This memo sets out a search for the pressure giving SiGeSn2 (P3m1) a mean nearest-neighbour distance of 2.60 Å within 0.01 Å, using PBE calculations in VASP. Runs are limited to 0, 1.5, 3 and 4.5 GPa, and no intermediate settings are available.

We began at 0 GPa, which gives 2.65 Å. It is known that pressure usually brings the atoms closer together. As the present value is too high, the next run uses 1.5 GPa, which returns 2.62 Å. A straight line through the last two runs reaches the target at about 2.5 GPa. The nearest available setting is 3 GPa, which gives 2.60 Å. That lies within tolerance, and no further runs are needed.